### Selecting from crystals of two elements by their mean nearest-neighbour distances

Among 12 crystals of two elements, the task is to identify a crystal whose mean nearest-neighbour distance equals 2.041 Å within 0.050 Å. Each candidate in turn is calculated with r2SCAN+D3(BJ) in VASP 6.6.1.

The known values of the mean atomic mass for the candidates are collected in the following table.

| candidate | structure | mean atomic mass (u) |
|---|---|---|
| SnPb | P4/mmm | 163.0 |
| RbN3 | P4/mmm | 31.9 |
| PI3 | R-3 | 102.9 |
| CuTe | NiAs type | 95.6 |
| VO4 | C2/c | 23.0 |
| Se2C | Pnma | 56.7 |
| MoO2 | P-3m1 | 42.6 |
| ZrS3 | P2_1/m | 46.9 |
| YCl3 | C2/m | 48.8 |
| GaTe | C2/m | 98.7 |
| PtBi2 | P31m | 204.3 |
| Ge5C3 | P-43m | 49.9 |

For crystals of two elements, it is known from earlier results that the mean atomic mass and the mean nearest-neighbour distance mostly rise together: those with a higher mean atomic mass tend to have a larger mean nearest-neighbour distance. This served as a guide in choosing.

1. Starting with ZrS3, the calculated mean nearest-neighbour distance is 2.332 Å.
2. As this is above the target, the next candidate is VO4, whose mean atomic mass of 23.0 u is lower. Its calculation yields 1.547 Å.
3. A straight line through the last two results puts the target at a mean atomic mass of about 38.0 u. Of the remaining candidates, MoO2 comes nearest, with 42.6 u, and it gives 2.036 Å.

Since this lies within the tolerance, the crystal in question is the one sought, and the search stops after three runs.